The search covers 12 crystals that contain selenium and looks for a maximum zone-centre phonon frequency without LO shift of 328 cm⁻¹ within 10 cm⁻¹. Each candidate is calculated in turn with PET-MAD-S 1.6 in UPET. The following table gives the mean atomic mass of every candidate, known in advance.

<table>
<tr><th>candidate</th><th>mean atomic mass (u)</th></tr>
<tr><td>Tl5CuSe8 (P-42m)</td><td>122.7</td></tr>
<tr><td>Sn2Sb2Se5 (Cm)</td><td>97.3</td></tr>
<tr><td>Mg10TeSe8S (Cm)</td><td>51.7</td></tr>
<tr><td>Al4SeS3 (Pm)</td><td>35.4</td></tr>
<tr><td>Cd4Te2SeS (Pm)</td><td>102.0</td></tr>
<tr><td>Na2Ag2TeSe (P4mm)</td><td>78.0</td></tr>
<tr><td>ZnAu2SnSe3S (Cm)</td><td>105.9</td></tr>
<tr><td>MgCu2SeS2 (I-4m2)</td><td>49.1</td></tr>
<tr><td>In2SeS2 (Cc)</td><td>74.5</td></tr>
<tr><td>BeCd2SeS2 (Imm2)</td><td>62.8</td></tr>
<tr><td>Cd2SeS (P-4m2)</td><td>84.0</td></tr>
<tr><td>SnPb6Se7 (R-3m)</td><td>136.8</td></tr>
</table>

Among crystals that contain selenium, earlier results show that a higher mean atomic mass mostly goes with a lower maximum zone-centre phonon frequency without LO shift. This guides the choice of candidates.

Na2Ag2TeSe comes first and gives 167 cm⁻¹. This is too low, so the next candidate has a lower mean atomic mass: Al4SeS3, with 35.4 u. It gives 472 cm⁻¹. From a straight line through the last two runs, the target lies near a mean atomic mass of 55.5 u. Mg10TeSe8S (51.7 u) is nearest among the rest and gives 351 cm⁻¹. The result lies above the target, so the search moves to a higher mean atomic mass. BeCd2SeS2, at 62.8 u, gives 556 cm⁻¹. BeCd2SeS2 runs against the heuristic: its result lies further from the target. Other factors than mean atomic mass matter, so the search continues. Since the value is too high, the next candidate is In2SeS2, whose mean atomic mass is higher (74.5 u). Result: 331 cm⁻¹. This crystal is the one sought, and the search ends.